We sought the biaxial strain in the (001) plane at which the mean nearest-neighbour distance of ZnCu2SiS4 (Pmn2_1) reaches 2.1896 Å, within 0.0010 Å, using PBEsol calculations in GPAW. Runs can be performed at -3.6, -2.4, -1.2 and 0 %, and at no other setting.

The initial run at -3.6 % resulted in 2.1721 Å. So far the result is too low. It is known that stretching a crystal usually moves its atoms apart. The search therefore moves to -1.2 %. There the value is 2.1898 Å. This lies within the tolerance of the target value. No further runs are needed.